# Finding a target density for ScGaIn2N4 (Cm) by varying the pressure

Our question is simple to state: what pressure brings the density of ScGaIn2N4 (Cm) to 6.09 g/cm³, to within 0.01 g/cm³? Calculations with PET-OMAD-S in UPET will tell us. Runs are available at 0, 2.5, 5 and 7.5 GPa and at no other settings.

A first calculation at 2.5 GPa yields 5.99 g/cm³.

Our current value is too low. Because pressure raises the density, the next run uses 7.5 GPa, and the result is 6.18 g/cm³.

Drawing a straight line through the last two results, we expect the target near 5.1 GPa. We run at 5 GPa, the closest setting we can use, and get 6.09 g/cm³.

This lies within the tolerance, so we are done.